The pressure is sought at which the lattice parameter c of BP (wurtzite) reaches 5.2586 Å, within 0.0040 Å. This is answered by calculations with PBE+D3(BJ) in ABINIT 10.8.3. Only the settings 0, 2, 4 and 8 GPa are available for runs.

The first run is made at 4 GPa. It gives 5.2184 Å. 2 GPa is chosen next. The reason is that the current value is too low and pressure usually shortens the lattice parameters. The run at 2 GPa gives 5.2371 Å. By a linear estimate, about −0.3 GPa is needed. This is rounded to 0 GPa. There, 5.2568 Å is obtained. With this, the tolerance is met after three runs. No further runs are made.